# Selecting from crystals that contain vanadium by volume per atom

One candidate at a time, calculations with PBEsol in VASP determine the volume per atom until one of 13 crystals that contain vanadium gives 9.45 Å³ within 0.20 Å³. For every candidate, the mean atomic mass is already known and appears in the table.

\begin{tabular}{lrr}
\hline
candidate & structure & mean atomic mass (u) \\
\hline
Ta2VMoC4 & R-3m & 69.6 \\
Ti2VC3 & I4/mmm & 30.5 \\
V3Ga2N & P4\_132 & 51.0 \\
VSiGe & I4mm & 50.6 \\
KVO2 & C2/m & 30.5 \\
VGe3 & Pm-3n & 67.2 \\
V3Ag & Cu3Au type & 65.2 \\
TiV2WSi4 & Pmm2 & 55.7 \\
HfVCN & P3m1 & 63.9 \\
TaVTe4 & P2/m & 123.7 \\
TaNb2VO10 & P-4 & 41.3 \\
ZrHf2VO8 & C2/m & 52.3 \\
ZrV4N5 & Immm & 36.5 \\
\hline
\end{tabular}

In earlier results for crystals that contain vanadium, the volume per atom is mostly larger when the mean atomic mass is higher. The candidates are chosen with this in mind.

A calculation for TaNb2VO10, the first candidate, gives a volume per atom of 13.61 Å³.

The result exceeds the target. The search moves to a lower mean atomic mass and takes Ti2VC3 (30.5 u), which gives 9.49 Å³.

This matches the target of 9.45 Å³, and the search ends after two runs.